### The volume per atom of Ge2TeS (Cm) as a function of biaxial strain in the (100) plane

The study seeks the biaxial strain in the (100) plane at which Ge2TeS (Cm) has a volume per atom of 22.512 Å³, within 0.020 Å³. We run LDA in VASP to find it. Runs are available at 0, +0.5, +1 and +1.5 % and at no other setting.

Our first run uses 0 % and returns 22.286 Å³. It is known that stretching a crystal usually gives it more volume. As the present result is too low, the search continues with +1 % and finds 22.500 Å³. That meets the target of 22.512 Å³ within the tolerance, and the search stops after two runs.